The minimum direct gap of Ga2BiSbTe6 (single layer) as a function of biaxial strain in its plane

Calculations with WC in GPAW 26.7.0 serve to find the biaxial strain in its plane that brings the minimum direct gap of Ga2BiSbTe6 (single layer) to 0.560 eV, to within 0.006 eV. The calculations rest on structures relaxed earlier with PBE. Calculations are available only at 0, +1.5, +3 and +6 %, so the answer must be chosen from these settings.

At 0 %, the starting point, the result is 0.505 eV. A value below the target at the extreme first setting leaves only the settings on one side. Of these, +3 % comes next and yields 0.599 eV. The last two points, joined by a straight line, meet the target at roughly +1.8 %. The closest available setting is +1.5 %, with a result of 0.558 eV. The result is within the tolerance, which ends the search after three runs.

The following table summarizes every run in the sequence in which it was carried out.

| strain (%) | minimum direct gap (eV) |
|---|---|
| 0 | 0.505 |
| 3 | 0.599 |
| 1.5 | 0.558 |